Finding the biaxial strain in the (0001) plane at which Zr2Hf2C3N (R-3m) reaches a wanted mean nearest-neighbour distance

At which biaxial strain in the (0001) plane does the mean nearest-neighbour distance of Zr2Hf2C3N (R-3m) reach 2.241 Å, within 0.002 Å? We answer this with PBEsol calculations in VASP. Runs can be performed at -3.6, -2.4, -1.2 and 0 %, but not at any intermediate setting.

The first calculation, at 0 %, yields 2.279 Å. Given that stretching a crystal usually moves its atoms apart, we step from a result that is too high to -1.2 %. There we find 2.266 Å. By a linear estimate the target lies near -3.5 %. The nearest setting we can use is -3.6 %, which gives 2.242 Å. This is within the tolerance, so the search ends here after three runs.